# The band gap of crystals that contain potassium and the choice of one crystal to match a target

The exercise asked which of 10 crystals that contain potassium had a band gap of 0.8 eV, within 0.1 eV. The band gap was calculated with r2SCAN in GPAW, one candidate at a time. We took the crystal structures as previously relaxed with PBEsol.

The mean atomic mass of each candidate was already known and was listed in the table below.

```
candidate                 mean atomic mass (u)
KNbO3 (cubic perovskite)                 36.00
CsKGe2Cl6 (P4/mmm)                       53.00
K2MoO4 (spinel)                          34.02
KLiH2S2 (P-4m2)                          18.70
K2SeBr6 (Fm-3m)                          70.73
Rb3KNa4Te4 (P-43m)                       74.82
K2AuAs (Cmcm)                            87.52
KNaTiO3 (C2/c)                           26.33
KCaZrNbO6 (F-43m)                        35.93
KBrO3 (R3m)                              33.40
```

The choice was guided by earlier results for crystals that contain potassium: among them, a higher mean atomic mass mostly came with a smaller band gap. Starting with KNbO3, we found a band gap of 2.0 eV. Being too high, the result led to the choice of CsKGe2Cl6, a crystal with a higher mean atomic mass of 53.00 u, which yielded 0.7 eV. The value was close enough to 0.8 eV, and the search stopped with this crystal.